# The density of crystals of space group F-43m: a targeted screening

The task is to find, among 10 crystals of space group F-43m, a crystal with a density of 14.7 g/cm³ to within 0.3 g/cm³. Each candidate is calculated in turn with PBE+D3(BJ) in CP2K 2026.2. The following table collects the mean atomic mass, which is known in advance for all candidates.

```
candidate	mean atomic mass (u)
BaSrMgTeO6	47.3
Ag2HgBi	156.3
InAgAu2	154.2
ZnSO4	26.9
Ag2HgGe	122.2
Ag2HgSn	133.8
Ag2HgSi	111.1
GeSn14C	109.2
AgAu2Bi	177.7
AgAu2Sn	155.1
```

For crystals of space group F-43m, earlier results indicate that the density is mostly higher where the mean atomic mass is higher, and the search made use of this. The first candidate is AgAu2Sn, whose density comes out as 13.6 g/cm³. Since the result lies below the target, we turn to a crystal with a higher mean atomic mass, namely AgAu2Bi (177.7 u), which yields 14.6 g/cm³. This crystal therefore meets the target of 14.7 g/cm³, which completes the search after two runs.